At what share of In replaced by Al does GaIn3AsP3 (Cm) reach a volume per atom of 25.665 Å³, to within 0.200 Å³? Calculations with PET-OMat-S in UPET can settle this. For this one, runs can be done at 0, 33.3, 50, 83.3 and 100 % and nowhere in between.

A first calculation at 100 % comes out at 21.515 Å³. Since the opening run sat at an extreme of the available settings and fell short, there is only one direction left to go. The next choice is therefore 50 %, which gives 23.497 Å³. Right direction, not far enough yet. The run at 33.3 % gives 24.227 Å³. The linear estimate through the last two runs is about 0 %. Running the nearest setting, 0 %, gives 25.753 Å³. That is within the tolerance, so the search stops here.